The aim is the shear strain between [001] and [010] at which MgSiN2 (Pna2_1) has a band gap of 4.10 eV, within 0.01 eV. Runs with WC in SIESTA 5.4.2 are used to find it. All calculations use crystal structures relaxed previously with PBEsol. The available settings are limited to 0, +1.2, +2.4 and +3.6 %.

At +1.2 %, the first result is 4.12 eV.

Too high, but the direction is not yet known, so the next run is at +2.4 %. It gives 4.09 eV.

This lies within the tolerance of the target, so the search ends.